Which of 16 crystals of four elements has a minimum direct gap of 1.51 eV, within 0.20 eV? We calculate the minimum direct gap one candidate at a time with HSE03 in VASP 6.6.1. Structural relaxation was done separately, with r2SCAN. The candidates and their known mean atomic mass are as follows.

| candidate | structure | mean atomic mass (u) |
|---|---|---|
| ZnCdHgTe3 | Imm2 | 126.86 |
| GaIn2SbP2 | P3m1 | 80.51 |
| Y2GaIn3N6 | Cm | 56.34 |
| In8Te6SeS | Cmm2 | 112.20 |
| ScCuSeS | Pmm2 | 54.88 |
| Ba2SrTi3O9 | Cm | 43.32 |
| LaLuAl2O6 | P2_1/c | 46.38 |
| AlGaAsP | R3m | 50.65 |
| Sc2HfGeO7 | Cm | 41.18 |
| BaSrPt2O6 | P-6m2 | 71.11 |
| Sr2MgGe2O7 | P-42_1m | 38.07 |
| Ba2TiSnO6 | Pmm2 | 53.72 |
| SrCaAsI | Pmm2 | 82.38 |
| HfTiPb2O6 | Amm2 | 73.68 |
| K2CuSbI6 | Fm-3m | 102.49 |
| BaCaTi2O6 | Amm2 | 36.91 |

Among crystals of four elements, a higher mean atomic mass has mostly gone with a smaller minimum direct gap in earlier results. We use this to pick candidates.

1. Our first calculation, for Ba2SrTi3O9, yields 3.60 eV.
2. The result is above the target. Next is HfTiPb2O6, with a higher mean atomic mass of 73.68 u, giving 3.62 eV.
3. The result for HfTiPb2O6 moved away from the target, against the rule of thumb, so the mean atomic mass is not all that counts. We continue the search. To bring the value down, the search moves to a higher mean atomic mass and takes In8Te6SeS (112.20 u), which gives 0.24 eV.
4. A linear estimate from the last two points suggests a mean atomic mass near 97.73 u. Of those left, K2CuSbI6, at 102.49 u, comes closest and yields 1.66 eV.

With this result the crystal meets the target of 1.51 eV, and we stop after four runs.